For GaB3P2N2 (Pmm2), we search for the pressure that gives a lattice parameter b of 6.24 Å within 0.04 Å. The runs use rVV10 in the unnamed code. Calculations are available only at 0, 2, 4 and 8 GPa.

A first run at 0 GPa yields 6.80 Å.
So far the value is too high. The next setting is 4 GPa, chosen because pressure usually shortens the lattice parameters. It gives 6.23 Å.
The tolerance is met, and the search ends here.